For SiGe7 (Pmm2), the question was at which biaxial strain in the (100) plane its mean nearest-neighbour distance would equal 2.39 Å, within 0.01 Å. It was answered with PET-MAD-S 1.6 calculations run in UPET. Only -3, -1.5, 0, +1.5 and +3 % were available as settings for the runs.

The first run, at -1.5 %, gave 2.41 Å.

The last value was too high. The next setting, -3 %, was taken from the side indicated by the fact that stretching a crystal usually moves its atoms apart, and the run gave 2.39 Å. Since this lay within the tolerance, the search was complete.